At which pressure does the minimum direct gap of CdS (wurtzite) come to 1.12 eV, within a tolerance of 0.01 eV? Calculations with PBEsol, carried out in VASP, are used to answer this. Runs were possible at 0, 1.5, 3, 4.5 and 6 GPa only, and the discussion below is confined to these settings.

As a starting point, the calculation at 4.5 GPa gives 1.22 eV. This value is above the target, and a single run does not reveal in which direction the setting should change. A second calculation is therefore made at 6 GPa, giving 1.26 eV. As the last step proved to be in the wrong direction, the search turns to 1.5 GPa, on the other side, where the value is 1.14 eV. The previous step brought the value closer to the target without reaching it. Continuing in the same direction, a run at 0 GPa yields 1.09 eV. The search ends without a setting that meets the tolerance. The settings 0 GPa and 1.5 GPa are adjacent, and their results enclose the target of 1.12 eV, but both lie outside the permitted deviation. The closest result is that of 1.5 GPa, namely 1.14 eV. Interpolating linearly between the two gives an estimate of about 0.9 GPa.